**Which pressure gives Ca3PbO (Pm-3m) the wanted volume per atom**

At which pressure does the volume per atom of Ca3PbO (Pm-3m) reach 21.175 Å³, within 0.050 Å³? We answer this with PBEsol calculations in GPAW 26.7.0. The calculations can be set up for the following settings and no others: 0, 1, 2 and 3 GPa.

We start at 0 GPa and obtain 22.190 Å³. So far the result is too high. We know that pressure lowers the volume per atom. This points to 1 GPa as the next setting, which gives 21.825 Å³. A straight line through the last two points hits the target at about 2.8 GPa. At 3 GPa, the closest available, we obtain 21.169 Å³. The deviation from the target of 21.175 Å³ is within the tolerance, so no further runs are needed.